## Searching crystals that contain ruthenium for a target density of states near the Fermi level

The search covers 12 crystals that contain ruthenium. The goal is a density of states near the Fermi level of 0.794 states/eV per atom, within 0.020 states/eV per atom. Each candidate is calculated in turn with PBE in SIESTA. Earlier calculations provide the mean nearest-neighbour distance of every candidate. The table shows them.

```
candidate   structure  mean nearest-neighbour distance (Å)
Ga2Ru3Sb2        C2/m                                2.587
Ti2PdRuGe4         Pm                                2.586
IrRu2       CdI2 type                                2.675
CoNi2RuSi4         Pm                                2.329
LiCrRu2       Heusler                                2.524
Ca2RuO4        I4/mmm                                2.047
Hf2TiRuN4        Pmmm                                2.193
NdRu3Si2       P6/mmm                                2.582
NiRu3Si4           R3                                2.407
Ir3Ru7           P3m1                                2.661
Be2PtRu        P4/mmm                                2.404
TiNbRu2        P4/mmm                                2.688
```

In crystals that contain ruthenium, mean nearest-neighbour distance and density of states near the Fermi level mostly rise together, according to earlier results. So a larger mean nearest-neighbour distance points to a higher density of states near the Fermi level. This guides the choice. The search starts with Ti2PdRuGe4, whose density of states near the Fermi level is 0.679 states/eV per atom. This is below the target. A candidate with a larger mean nearest-neighbour distance is needed, and TiNbRu2 (2.688 Å) is chosen. It gives 0.794 states/eV per atom. This crystal meets the target of 0.794 states/eV per atom. The search stops here.